The pressure is adjusted until the minimum direct gap of MgCdS2 (P3m1) lies within 0.010 eV of 2.054 eV. Each run uses WC as implemented in Elk. The geometries used here come from an earlier relaxation with LDA. The search is restricted to 0, 2, 4 and 8 GPa, since runs are possible at these settings alone.

A first calculation is made at 0 GPa. It yields 1.967 eV. The first run was made at an extreme setting. Its result was too low. This left only the settings on one side as candidates. The next choice was 2 GPa, which gave 2.049 eV. This result lies within the tolerance, so the search ends here.